# Searching crystals that contain magnesium for a target minimum direct gap

The aim is to find, among 11 crystals that contain magnesium, one with a minimum direct gap of 5.106 eV (tolerance 0.200 eV). Candidates are calculated one by one using r2SCAN in VASP. For each candidate, the volume per atom is already known from earlier calculations and is given here.

```
candidate  structure  volume per atom (Å³)
Mg2Hg3O5        Imm2                 14.70
Mg2HfTiO6      Fm-3m                 12.08
LaMgScO4        Aem2                 12.61
Mg4CdO5        I-4m2                 12.65
Mg4ZnO5       I4/mmm                  9.35
MgZnTe2        P-4m2                 31.12
MgGe2SeS2     I4/mmm                 19.94
KMgCO3F        P-6m2                 12.40
Mg3Hf2O7      Cmc2_1                 11.15
MgTe             R3m                 33.73
MgCu2Te2       P-4m2                 23.86
```

Earlier work on crystals that contain magnesium suggests that their volumes per atom and minimum direct gaps mostly move in opposite directions, a larger volume per atom going with a smaller minimum direct gap. That guided the selection here.

Starting with MgCu2Te2, the calculated minimum direct gap is 0.178 eV.

Too low. Moving to a smaller volume per atom, the search takes Mg3Hf2O7, at 11.15 Å³, which returns 5.312 eV.

Taking the last two results as points on a straight line places the target at a volume per atom near 11.66 Å³. With 12.08 Å³, Mg2HfTiO6 is the nearest remaining candidate. It gives 1.922 eV.

The search ended without a match. On the results gathered and the rule that guided the search, the wanted crystal should have a volume per atom between 11.15 Å³ and 12.08 Å³, but none of the untried candidates falls in that range. The closest result was that of Mg3Hf2O7, at 5.312 eV.